## On the biaxial strain in the (0001) plane at which SiC (P6_3mc) attains a prescribed electronic permittivity

To find the biaxial strain in the (0001) plane that brings the electronic permittivity of SiC (P6_3mc) to 7.038 within 0.004, a series of PBE calculations was run in VASP. Calculations are, however, available only at -3, -2, -1 and 0 %, so the answer must be drawn from these settings alone.

At 0 %, the calculation yields 7.125. -1 % is taken next, because the first run, made at the outermost setting, returned a value that was too high and so left only one direction open. The value at -1 % is 7.087. Drawing a straight line through the two most recent results, one expects the target at roughly -2.3 %. At -2 %, the nearest available setting, the value is 7.057. Taking the last two results to lie on a straight line gives an estimate of about -2.6 %, and the run is made at the nearest available setting, -3 %. It gives 7.037. With the target met to within the tolerance, nothing further is required.